## Worked solution: a target volume per atom among crystals of space group P1 that contain sulfur

I want to find, among 14 crystals of space group P1 that contain sulfur, one with a volume per atom of 28.1 Å³ within 0.4 Å³. Each candidate is calculated separately with PBE in VASP. For every candidate the mean atomic mass is known beforehand:

```
candidate,mean atomic mass (u)
In2S,87.23
Cd2HgS3,86.93
Be6S,12.30
Zn4SeS3,54.58
Na3SF,24.01
Sn4SeS3,81.25
Si3S2,29.68
PtSeS4,67.05
Cu2PbS4,66.08
ZnCd3Se2S2,78.08
Ti2GaS3,43.61
TiSnS4,49.14
ZrS,61.64
SnPb3S4,108.57
```

In earlier results for crystals of space group P1 that contain sulfur, the volume per atom is mostly larger when the mean atomic mass is higher. This tells me which candidate to try.

I start with ZnCd3Se2S2, whose volume per atom comes out as 26.3 Å³. To bring the value up I need a higher mean atomic mass, so I calculate In2S (87.23 u) and find 28.2 Å³. This crystal meets the requirement, and the search ends.